Aim: find the strain along [100] under uniaxial stress at which CuIrF8 (Imm2) has a volume per atom of 13.19 Å³, within 0.01 Å³, using PBEsol in VASP. The only available settings are -2.25, -1.5, -0.75 and 0 %.

Starting at 0 % gives 13.32 Å³. Stretching a crystal usually gives it more volume. With the current value too high, the next setting is -0.75 %, which yields 13.27 Å³. The linear estimate from the last two runs is about -1.95 %, so the next run is at -2.25 %, the nearest setting: 13.18 Å³. The target, 13.19 Å³, is reached within tolerance, so the search ends here after three runs.